We ask at which strain along [001] under uniaxial stress the minimum direct gap of Si3Sn3N8 (Pm) reaches 2.813 eV, within 0.010 eV. r2SCANh calculations in VASP 6.6.1 answer this. The structures come from an earlier relaxation with HSE06. Calculations are available only at -1.6, -0.8, 0, +0.8 and +1.6 %.

The search begins at 0 %, with a result of 2.882 eV. This is too high. One run does not show which way to go. A second run at -0.8 % gives 2.916 eV. Drawing a straight line through the last two results points to about +1.62 %. At the nearest setting, +1.6 %, the result is 2.793 eV. Since the target lies between the runs at 0 % and +1.6 %, we choose +0.8 %. It gives 2.841 eV. No setting meets the tolerance. The target of 2.813 eV lies between the results for +0.8 % and +1.6 %, two neighbouring settings. The closer one is +1.6 %, with 2.793 eV. A straight line between the two results reaches the target near +1.27 %.